Determination of the pressure that gave In4Ni7Au (P-6m2) the wanted density

Calculations with MACE-MPA-0 in MACE 0.3.16 were run to find the pressure that brought the density of In4Ni7Au (P-6m2) to 9.85 g/cm³ within 0.05 g/cm³. The available runs covered 0, 4, 8, 12 and 16 GPa, and nothing in between or beyond.

The starting point was 4 GPa. The result was 10.17 g/cm³.

The last result was too high. The next setting, 0 GPa, was chosen on the side indicated by the fact that pressure raises the density. It gave 9.87 g/cm³.

This satisfied the target value, 9.85 g/cm³, within the tolerance. The search was stopped after two runs.